**Setting the minimum optical phonon frequency of Al2O3 (R-3c) by varying the biaxial strain in the (0001) plane**

Using PET-OMAD-S+D3(BJ) in UPET, we search for the biaxial strain in the (0001) plane at which the minimum optical phonon frequency of Al2O3 (R-3c) equals 317.80 cm⁻¹, give or take 0.50 cm⁻¹. Since calculations could be done at -2.25, -1.5, -0.75 and 0 % only, the question must be answered among these values.

At 0 %, the starting point, the result is 311.56 cm⁻¹.

Too low at the outermost setting: the remaining candidates all lie on one side. Moving to −1.5 %, we obtain 318.09 cm⁻¹.

Since this is within the tolerance of the target value, the search is complete after two runs.

If we interpolate between the runs, we find that precisely 317.80 cm⁻¹ corresponds to about −1.433 %.